At which biaxial strain in the (0001) plane does the mean nearest-neighbour distance of ZrHf4NbN6 (P3m1) reach 2.261 Å? A deviation of 0.002 Å is allowed. The runs use PBE in VASP. The settings at which a calculation may be performed are restricted to -3, -1.5, 0, +1.5 and +3 %.

Start at -1.5 %. The result is 2.237 Å. So far the result was too low. It is known that stretching a crystal usually moves its atoms apart. That pointed to +1.5 % as the next setting. The run gave 2.260 Å. The target is met within the tolerance. That ends the search after two runs.